Crystals that contain magnesium: finding a match for a target mean nearest-neighbour distance

Out of 12 crystals that contain magnesium, which one has a mean nearest-neighbour distance of 1.9770 Å, within 0.0400 Å? We calculate mean nearest-neighbour distance one candidate at a time with PET-MAD-S 1.6 in UPET. Here's the mean atomic mass of each candidate, which we already know:

| candidate | mean atomic mass (u) |
|---|---|
| Mg5Te3Se2 (R-3m) | 66.2 |
| BaMgC4 (Cmmm) | 34.9 |
| Mg2TeSe (P-4m2) | 63.8 |
| MgZnO2 (Pmm2) | 30.4 |
| MgZnSiSnN4 (I-4) | 36.6 |
| CaMg2Sn2S5 (I4/mmm) | 48.6 |
| Mg5Cd3S8 (P-4) | 44.7 |
| Sr2CaMgF8 (I4/mmm) | 32.6 |
| MgGaInO4 (R3m) | 39.0 |
| Y2MgGe2 (P4/mbm) | 69.5 |
| Mg5TeSe2S2 (I4mm) | 47.1 |
| MgCu2Se2 (P-4m2) | 61.9 |

For crystals that contain magnesium, a higher mean atomic mass has mostly gone with a larger mean nearest-neighbour distance in earlier results, so that's a useful guide here. The first candidate is Mg5TeSe2S2, which gives 2.6017 Å. Too high. Next is Sr2CaMgF8, whose mean atomic mass is lower at 32.6 u, and it gives 2.2937 Å. The value being too high, the search turns to MgZnO2, which has a lower mean atomic mass (30.4 u). Its calculated value is 1.9690 Å. So the search stops here: this crystal is the one, found after three runs.